Using PBE+D3(BJ) in CP2K, we determine the pressure at which SiC (Pnnm) attains a maximum zone-centre phonon frequency without LO shift of 1034.80 cm⁻¹, to within 4.00 cm⁻¹. We compute this quantity only at 0, 4, 8, 12 and 16 GPa.

The first run, at 4 GPa, gives 967.15 cm⁻¹.

Being too low, this result needs a second run to indicate the direction. At 0 GPa, we obtain 943.23 cm⁻¹.

A linear estimate from the last two runs puts the target near 15.3 GPa, so we run at 16 GPa, the closest available setting, and obtain 1032.88 cm⁻¹.

This run satisfies the tolerance and completes the search.